## Crystals of three elements and their formation energies: finding the one we needed

The question was which of 13 crystals of three elements had a formation energy of −0.87 eV/atom, within 0.10 eV/atom. We calculated the formation energy one candidate at a time, with PBEsol in the unnamed code.

From earlier calculations we already had the volume per atom of each candidate, listed below.

| candidate | volume per atom (Å³) |
|---|---|
| TiAl4Cu (I4/mmm) | 18.218 |
| Zr3CN2 (P-3m1) | 12.125 |
| GaIn5As6 (P3m1) | 27.291 |
| MgGa2O4 (R3m) | 10.316 |
| HfNi2Si2 (I4/mmm) | 13.238 |
| LuWO4 (Cmmm) | 12.434 |
| Sc2CuO4 (I4/mmm) | 10.444 |
| HfNb3O8 (R-3m) | 10.197 |
| GeSb2Se4 (I-4m2) | 25.384 |
| Ni6SiGe2 (P-62m) | 11.294 |
| Hf3GeO8 (Cmmm) | 10.332 |
| Ti6SiGe2 (P-62m) | 15.690 |
| ZrHf3O8 (Cmmm) | 10.725 |

For crystals of three elements, earlier results suggested that when the volume per atom was larger, the formation energy was mostly higher too. That steered the choice.

1. We picked ZrHf3O8 to start with, and it came out at −3.49 eV/atom.
2. With the result below the target, we chose GeSb2Se4, which had a larger volume per atom at 25.384 Å³, and got −0.17 eV/atom.
3. It was too high, so we went for a crystal with a smaller volume per atom. That was TiAl4Cu, at 18.218 Å³, and it came out at −0.01 eV/atom.
4. The result for TiAl4Cu moved away from the target, against the rule of thumb, so volume per atom was not all that mattered. We went on with the search. Since the result was above the target, we moved to a smaller volume per atom and took Ti6SiGe2 (15.690 Å³), which gave −0.72 eV/atom.
5. Going by a straight line through the two latest results, we wanted a volume per atom near 15.156 Å³. That pointed to HfNi2Si2, with 13.238 Å³, which gave −0.83 eV/atom.

This was the crystal we wanted, so we stopped there.